## The lattice parameter a of BiSb3Te4Se2 (Cm) versus the share of Te replaced by S, and where it meets the target

Using PBE+D4 in CP2K 2026.2, I searched for the share of Te replaced by S at which BiSb3Te4Se2 (Cm) has a lattice parameter a of 19.4661 Å, within 0.0700 Å. Settings other than 0, 25, 50, 75 and 100 % could not be run, so only those values are covered.

I began at 100 % and got 18.3498 Å. With the first run at the end of the range already too low, the search could only move one way. Running 75 % gave 18.7252 Å. From a linear estimate through the last two runs, the target should be near 26 %. The closest available setting, 25 %, gives 19.7426 Å. The last two results, joined by a straight line, hit the target at roughly 39 %. So next is 50 %, giving 19.4614 Å. With that, the target is met within tolerance and no further runs are needed.